The aim is to find the strain along a shortest lattice vector under uniaxial stress at which ZrHf2Se2S4 (single layer) has a band gap of 2.137 eV, within 0.010 eV. The band gap is calculated with GLLB-SC in GPAW. The structures used here had been relaxed with r2SCAN in a previous step. Calculations are available only at 0, +0.8, +1.6 and +3.2 %.

The search begins at 0 %, with a result of 1.945 eV. With the extreme setting already giving too low a value, only settings in one direction are left to test. Next is +1.6 %, with a result of 2.133 eV. This meets the target of 2.137 eV within the tolerance, and no further runs are needed.